Question: at which biaxial strain in the (001) plane does the mean nearest-neighbour distance of ZnInSiN3 (Cc) reach 1.8357 Å, within 0.0010 Å? Calculations with r2SCAN in VASP answer it. Calculations can be done at -1.2, 0, +1.2 and +2.4 % and at no other settings.

The first run, at 0 %, gives 1.8466 Å.

Stretching a crystal usually moves its atoms apart. With the current value too high, the next setting is -1.2 %, which yields 1.8364 Å. With this result inside the tolerance, the search is complete.